**Finding the biaxial strain in the (001) plane that gives Ga2O3 (C2/m) a chosen band gap**

The aim here is to find the biaxial strain in the (001) plane at which the band gap of Ga2O3 (C2/m) reaches 1.59 eV, to within 0.05 eV. This was done with calculations using PBE in CP2K 2026.2. Only a fixed set of settings was available for the calculations, namely -1.5, 0, +1.5 and +3 %, so the answer has to be one of these.

The search began with a run at +3 %, giving 1.45 eV. The first run used the setting at one end of the available range, and the value it gave was too low. This meant that only the settings on one side of it were left to try, so the next run used +1.5 %, which gave 1.70 eV. No setting gave a result within the tolerance. The target of 1.59 eV lies between the results for +1.5 % and +3 %, which are neighbouring settings, but neither is close enough. The nearer of the two is +1.5 %, with 1.70 eV, and a straight line between the two results reaches the target at about +2.2 %.